We searched for the number of layers that brings the ionisation energy of SnS2 (CdI2 type) to 6.89 eV within 0.01 eV, using r2SCAN+D3(BJ) in VASP. Prior to these runs, each structure was relaxed with PBE+D3(BJ). The calculations are limited to 1, 2, 3 and 5 layers.

The run at 1 layer comes first and gives 7.06 eV.

Since the first run was already at an end of the range and came out too high, all remaining settings lie on one side. 2 layers is next and gives 7.03 eV.

Still short of the target after the last step, we go further to 5 layers, which yields 6.89 eV.

That meets the target: 5 layers gives 6.89 eV, after three runs.